Calculations with the unnamed code at the PBEsol level are employed to determine the share of V replaced by Ti at which the net spin moment per atom of VMnB (Fmmm) equals 0.106 μB within 0.004 μB. In practice this question can only be addressed at 0, 25, 50 and 75 %, since these are the only settings at which runs are possible.

The opening run is made at 0 % and returns 0.135 μB.

A value that is too high at the very end of the range leaves only the settings on one side to be tried, and the search accordingly moved to 50 %, where the result was 0.096 μB.

Because the target falls between what was found at 0 % and at 50 %, the search continues at 25 %, between the two, and obtains 0.106 μB.

This lies within the tolerance, and the search ended there.